# The band gap of crystals that contain tantalum and the search for a specified value

Calculations with G0W0@PBEsol, performed in VASP for one candidate at a time, are used to find which of 11 crystals that contain tantalum has a band gap of 3.3 eV to within 0.1 eV. All structures were first relaxed using LDA, and the present calculations were performed on these relaxed structures.

The following table gives the known mean atomic mass for every candidate.

| candidate | structure | mean atomic mass (u) |
|---|---|---|
| TaAlPb2O6 | P4/mmm | 71.83 |
| YTaO4 | P-4m2 | 55.64 |
| NaTaO3 | cubic perovskite | 50.39 |
| TaVO5 | Pm | 44.56 |
| LiTaO3 | R3c | 47.18 |
| Ca2TaAlO6 | I4/m | 38.41 |
| LaTaO4 | P-4m2 | 63.98 |
| Li2TaNbO6 | R3 | 38.37 |
| ScTaO4 | P-4m2 | 48.32 |
| Ba2TaAlO6 | P4/mmm | 57.86 |
| TaAlO4 | P-4m2 | 45.32 |

In earlier results for crystals that contain tantalum, the crystals with a higher mean atomic mass mostly have a smaller band gap. The search makes use of this. The search begins with TaAlPb2O6, which gives 2.9 eV. This is too low, so a crystal with a lower mean atomic mass is taken next. The choice is LaTaO4, with a mean atomic mass of 63.98 u, and it gives 3.3 eV. This crystal therefore meets the target of 3.3 eV, and the search concludes after two runs.